For Ru3Mo2 (P-3m1), the density depends on the pressure. Runs with r2SCAN in VASP 6.6.1 find the pressure that gives 11.71 g/cm³, within 0.02 g/cm³. The choice of setting is limited to 0, 2.5, 5 and 10 GPa.

The first run, at 2.5 GPa, gives 11.43 g/cm³. The value is too low. We know that pressure raises the density. So we move to 5 GPa. The result is 11.53 g/cm³. From the last two runs, a straight line puts the target at about 9.5 GPa. At 10 GPa, the closest setting, the run gives 11.70 g/cm³. This lies within the tolerance. The search is complete after three runs.